Setting biaxial strain in the (10-10) plane for a target Fermi velocity in MnTe (wurtzite)

Which biaxial strain in the (10-10) plane gives MnTe (wurtzite) a Fermi velocity of 1.429 ×10⁵ m/s? The tolerance is 0.010 ×10⁵ m/s. Runs with PBEsol in GPAW 26.7.0 settle this. Each run must use one of the settings -2, -1, 0, +1 and +2 %.

The search starts at 0 %. The value there is 1.379 ×10⁵ m/s.

The result is too low. A second point is needed to find the direction. At −1 % the value is 1.435 ×10⁵ m/s.

The result matches the target of 1.429 ×10⁵ m/s within the tolerance. The search stops after two runs.

Interpolating between the runs gives about −0.89 % for exactly 1.429 ×10⁵ m/s.